# A target formation energy among crystals of four elements

Calculations with PBE in VASP are made, candidate by candidate, to find which of 10 crystals of four elements reaches a formation energy of −0.485 eV/atom within 0.080 eV/atom.

Values of mean atomic mass, already known, are tabulated for the candidates below.

```
candidate,structure,mean atomic mass (u)
Nb2V2WMo,C2/m,95
V8RuSi2Sn4,I-42m,69
TiRuW2O8,P2/m,54
Nd6Mg4Co12Pd,Im-3m,77
GaInAg2Se4,I-4,90
Na2SnPbO4,P-6m2,54
Sr3MgPtO6,R-3c,53
VFeCoSi,F-43m,48
Hf2MnGa2Si,Pbcm,97
VCo2MoSi2,Fmm2,53
```

The choice is guided by earlier results for crystals of four elements, in which a higher mean atomic mass mostly came with a higher formation energy. The search starts with Nb2V2WMo, which gives −0.062 eV/atom. With the result too high, GaInAg2Se4 is calculated next, as its mean atomic mass of 90 u is lower. The value obtained is −0.439 eV/atom. This crystal is therefore the one sought, and the search ends after two runs.